Tuning the basal-plane phonon-limited resistivity at 300 K of TiAl (P4/mmm) through the pressure

The task is to determine the pressure that brings the basal-plane phonon-limited resistivity at 300 K of TiAl (P4/mmm) to 13.52 μΩ cm ± 0.20 μΩ cm, by calculations with PBEsol in the unnamed code. Calculations are available only at 0, 5, 10, 15 and 20 GPa.

The search begins at 0 GPa, which gives 16.73 μΩ cm. A value too high at the extreme setting leaves settings on one side only. Of these, 10 GPa comes next. Its result is 14.56 μΩ cm. A linear estimate from the last two results puts the target near 14.8 GPa. The closest setting available, 15 GPa, gives 13.94 μΩ cm. The last two runs, joined by a straight line, meet the target near 18.4 GPa. Of the available settings, 20 GPa is closest. It gives 13.52 μΩ cm. The search ends here, after four runs. The result is within the tolerance.